Search over biaxial strain in the (0001) plane for a target strain normal to the plane in Zn2SeS (P3m1)

For Zn2SeS (P3m1), the goal is a strain normal to the plane of −0.95 % within 0.09 %, and the biaxial strain in the (0001) plane that gives it is sought through PET-OMat-S calculations in UPET. Only the settings -1.6, -0.8, +0.8 and +1.6 % were available for the runs.

A first run is made at −0.8 % and gives 0.42 %.
So far the result is too high, and because a crystal that is stretched in a plane usually gets thinner across it, the search moves to +1.6 %. There the calculation gives −0.91 %.
Here the target of −0.95 % is met within the tolerance, after two runs in total.